### Searching films that contain bismuth for a target minimum direct gap

Among 13 films that contain bismuth, we look for one whose minimum direct gap equals 1.52 eV to within 0.08 eV. The minimum direct gap is calculated with PBE in GPAW, one candidate after another. Each candidate's mean nearest-neighbour distance is already available from earlier calculations, and the table below sets these values out.

```
candidate,crystal structure,film,mean nearest-neighbour distance (Å)
Li3Bi(10-11),P6_3/mmc,11.2 Å,2.7312
Ga2InBiAs2(11-20),P3m1,6.4 Å,2.5971
BiVO4(001),I4_1/a,8.8 Å,1.8411
CdBiS2Br(100),C2/m,13.2 Å,2.6090
NaBiS2(11-20),R-3m,4.1 Å,2.5890
Sr3Ca6BiSb2P3(110),–,"9 Å, Sb at the surface",2.9197
Ge2BiSbTe5(010),Cm,6.2 Å,2.7944
Bi2SeO2(101),I4/mmm,11.2 Å,2.3604
TlBiSeS(100),C2/m,22.6 Å,2.9466
Ga2BiSb(110),I-42d,8.9 Å,2.7071
YBiO3(11-20),P3m1,7.5 Å,2.1550
Bi2Se3(100),Pnma,11.7 Å,2.7765
Bi2TeO2(101),I4/mmm,11.5 Å,2.4155
```

Among films that contain bismuth, a larger mean nearest-neighbour distance has mostly gone together with a smaller minimum direct gap in earlier results. We use this trend to decide which candidate to try next. For the first candidate, Sr3Ca6BiSb2P3(110), the minimum direct gap comes to 0.80 eV. Since the value is too low, the search turns to a smaller mean nearest-neighbour distance, choosing Ga2InBiAs2(11-20) (2.5971 Å). It gives 0.33 eV. Against the rule of thumb, the result for Ga2InBiAs2(11-20) moved away from the target, so the mean nearest-neighbour distance alone does not settle the matter. We proceed with the next step. To raise the result, a candidate with a smaller mean nearest-neighbour distance is selected: Bi2SeO2(101) (2.3604 Å), giving 1.51 eV. That falls within the tolerance, so the search ends here with this crystal after three runs.